Task: find which of 11 crystals of space group Cm has a bulk modulus of 157 GPa, within 5 GPa. The bulk modulus is calculated for one candidate at a time with PET-OMat-S in UPET. Earlier calculations give the following values of mean nearest-neighbour distance for the candidates.

```
candidate      mean nearest-neighbour distance (Å)
Co3SiSn3                                    2.4176
Ga2In2BiP3                                  2.4944
In6Sb5As                                    2.8095
Co2NiRuSi8                                  2.3364
Si3Ge5SnPb                                  2.4842
Cd6Te2SeS3                                  2.6448
Al2Ni3Sb2                                   2.4987
NbBiSe4                                     2.6420
Zr3Hf2TiN4                                  2.1944
Al5Cu4Au                                    2.4839
Ba4Y2ScAlSe10                               2.7748
```

The choice of candidates follows a trend seen earlier for crystals of space group Cm. Where the mean nearest-neighbour distance is larger, the bulk modulus is mostly lower. The first candidate is Al2Ni3Sb2. Its bulk modulus comes out as 114 GPa. Below target. The next candidate, Co2NiRuSi8, has a smaller mean nearest-neighbour distance of 2.3364 Å and returns 155 GPa. That matches the target of 157 GPa, so this crystal is the one sought. The search is complete after two runs.